Here we search among crystals. There are 14 crystals of space group P6_3/mmc to choose from. We want a density of 5.005 g/cm³ (within 0.300 g/cm³). Each calculation uses MACE with MACE-MPA-0 and covers one candidate. The mean atomic mass needs no new calculation. Here are the known values for all candidates.

\begin{tabular}{lr}
\hline
candidate & mean atomic mass (u) \\
\hline
MgMoN2 & 37.1 \\
KPbAs & 107.1 \\
V2AlC & 35.2 \\
Ti2InN & 56.1 \\
LuAuO2 & 101.0 \\
Fe3Ge & 60.0 \\
Rh & 102.9 \\
Mg2SiPb & 71.0 \\
LiGaC & 29.6 \\
GaPbO2 & 77.2 \\
BaAgBi & 151.4 \\
BaTiS3 & 56.3 \\
LaZnPd2 & 104.3 \\
GdAs & 116.1 \\
\hline
\end{tabular}

In earlier results for crystals of space group P6_3/mmc, mean atomic mass and density mostly rise together. So we pick candidates by their mean atomic mass.

1. Candidate one is BaAgBi, with a result of 7.472 g/cm³.
2. Since the value exceeds the target, the next candidate should have a lower mean atomic mass. This is KPbAs, at 107.1 u, which yields 4.961 g/cm³.

This is close enough. KPbAs, with 4.961 g/cm³, meets the target. We needed two runs.